## Value of biaxial strain in the (0001) plane giving a required strain normal to the plane for LaLuSO2 (P3m1)

Which biaxial strain in the (0001) plane gives LaLuSO2 (P3m1) a strain normal to the plane of 0.899 %, within 0.200 %? This is determined with PBE in VASP 6.6.1. The available settings are limited to -1.5, -0.75, +0.75 and +1.5 %.

Starting at +1.5 % gives -1.914 %.

So far the result is too low, and because a crystal that is stretched in a plane usually gets thinner across it, the search moves to +0.75 %: -0.955 %.

A straight line through the last two runs reaches the target at about -0.70 %. The nearest available setting, -0.75 %, gives 0.998 %.

The result is within the tolerance, and the search stops.